I searched for the biaxial strain in the (100) plane at which the mean nearest-neighbour distance of KNbO3 (Amm2) is 2.0627 Å, give or take 0.0010 Å, using PBEsol in ABINIT. Runs are possible at -1, 0, +1 and +2 % and at no setting in between.

I started at 0 %, which gave 2.0771 Å. Too high, but with only one run I couldn't tell which way to move. A second run at +2 % gave 2.0621 Å.

Since that falls inside the tolerance, no further runs were needed. In total it took two runs. Exactly 2.0627 Å should lie at about +1.92 %, interpolating between the runs.